We search for the pressure that brings the density of LaScO3 (P3m1) to 5.81 g/cm³, with a tolerance of 0.02 g/cm³. Each run uses PBEsol in Quantum ESPRESSO 7.5. The choice of settings is limited to 0, 3, 6 and 12 GPa.

A first run at 0 GPa returns 5.67 g/cm³.

It is known that pressure raises the density. The value so far is too low, so the next run uses 3 GPa, with a result of 5.81 g/cm³.

This falls within the tolerance. The search is complete after two runs.